**Tuning the density of MnNi2Sn (Heusler) by varying the biaxial strain in the (111) plane**

For MnNi2Sn (Heusler), the biaxial strain in the (111) plane was varied to bring the density to 8.925 g/cm³, within 0.020 g/cm³. Each run was a PBEsol calculation in VASP 6.6.1. Runs were possible only at the settings -1.6, -0.8, 0, +0.8 and +1.6 %, so the calculations were limited to these values.

The first setting tried was 0 %, and the result was 9.123 g/cm³.

At this point the value was too high. From physics, stretching a crystal usually lowers its density. Following this, +0.8 % was run next and gave 9.026 g/cm³.

A straight line through the last two runs reached the target at about +1.63 %. The nearest available setting was +1.6 %, which gave 8.927 g/cm³.

This met the target of 8.925 g/cm³ within the tolerance, so the search was complete.